**Tuning the effective electron mass of AlIn5P6 (P-4m2) by pressure**

At which pressure does the effective electron mass of AlIn5P6 (P-4m2) equal 0.224 mₑ, within 0.040 mₑ? The question is answered by PBEsol calculations in VASP. The admissible settings for a run are limited to 0, 1.5, 3 and 6 GPa.

The first run, at 0 GPa, gives 0.078 mₑ.

The value from the first run was too low, and that run already used an extreme setting. So the search can only go one way. 1.5 GPa comes next and gives 0.088 mₑ.

The previous step fell short of the target in the correct direction. A run further on, at 6 GPa, yields 0.313 mₑ.

Drawing a straight line through the two latest results gives about 4.2 GPa for the target. The run is made at 3 GPa, the nearest available setting, and yields 0.100 mₑ.

For 6 GPa the result was 0.313 mₑ, the closest obtained to the target of 0.224 mₑ. It nevertheless lies outside the tolerance, as does the result for the other neighbouring setting, and no setting between 3 GPa and 6 GPa is available. Linear interpolation between them gives about 4.7 GPa.